At which share of Ag replaced by Al does TiAg3 (P6_3/mmc) reach a volume per atom of 16.3 Å³, to within 0.1 Å³? This is settled by PBEsol calculations run in the unnamed code. Only 0, 33.3, 83.3 and 100 % are available as settings for the runs.

Run 1, at 100 %, comes out at 15.5 Å³. Undershoot on run one, taken at the limit of the settings. Moving inward to 83.3 %, the value is 15.6 Å³.

Going further in the same direction, to 33.3 %, gives 16.2 Å³, since the last step did not go far enough. This meets the tolerance. Search finished.

For reference, here are the runs above in the sequence they were carried out.

```
share replaced (%)  volume per atom (Å³)
100                                 15.5
83.3                                15.6
33.3                                16.2
```